Our aim was to tune the strain along [001] under uniaxial stress until the transverse strain of Na2Se (antifluorite) came within 0.050 % of -0.252 %. All runs were done in Quantum ESPRESSO with PBE. The calculations could be done at -2, -1, +1 and +2 % only.

We started at -2 % and got 0.487 %.

Our current value is too high. From physics we expect that a crystal that is stretched in one direction usually shrinks across it. Following that, we chose +1 %, and it gave -0.233 %.

This meets the target of -0.252 % within the tolerance, which ends the search.